## Tuning the mean nearest-neighbour distance of TaN (WC type) by pressure

The mean nearest-neighbour distance of TaN (WC type) should reach 2.2129 Å within 0.0010 Å. The pressure is varied to find the point. Method: PBE, program: VASP 6.6.1. The available settings are 0, 3, 6 and 12 GPa. No others can be run.

The search starts at 3 GPa, which gives 2.2310 Å. Current value: too high. Since pressure usually brings the atoms closer together, the search moves toward 12 GPa. The run at 12 GPa gives 2.2133 Å. The value is within the tolerance. The target was 2.2129 Å. Runs made: two runs.